Among 9 crystals that contain zinc, one with a minimum direct gap of 1.796 eV is sought, within 0.060 eV. The minimum direct gap comes from revPBE runs in GPAW 26.7.0, one candidate after the other. Atomic positions and cells were first relaxed with PBEsol. The table lists the known mean atomic mass for each candidate.

```
candidate           mean atomic mass (u)
ZnGeN2 (Pna2_1)                     41.5
Zn3Cd3Te5Se (Cm)                   104.2
ZnTl2GeSe4 (I-42m)                 107.8
Zn2CdO3 (Cm)                        48.5
MgTi2ZnO6 (Cm)                      28.1
ZnTeO4 (F-43m)                      42.8
ZnSnO3 (R-3)                        46.4
MgZnCdTe3 (P6_3mc)                  97.5
MgZn2Se3 (P3m1)                     65.3
```

The choice is guided by earlier results for crystals that contain zinc: where the mean atomic mass is higher, the minimum direct gap is mostly smaller. First: ZnSnO3. Result: 1.644 eV. The result falls short of the target, so a crystal with a lower mean atomic mass follows. ZnTeO4, with 42.8 u, gives 1.827 eV. A match. Search finished after two runs.